The question is this. At which strain along [001] under uniaxial stress does the minimum direct gap of Al5Ga3As8 (Cm) reach 1.77 eV, within 0.01 eV? We answer it with calculations using HSE06@PBE in GPAW. The crystal structures were relaxed beforehand with r2SCAN, a different method from the one used for these values. The available settings are limited to 0, +0.75, +1.5 and +2.25 %. Other settings cannot be computed.

The search begins at 0 %, and this run gives 1.80 eV.

The first setting tried was the outermost one available. The value it produced was too high. Only one direction is left open. The next run uses +1.5 % and returns 1.71 eV.

Following the straight line through the last two runs leads to about +0.50 %. So the next run is at +0.75 %, which yields 1.77 eV.

That is close enough to 1.77 eV, and we can stop here.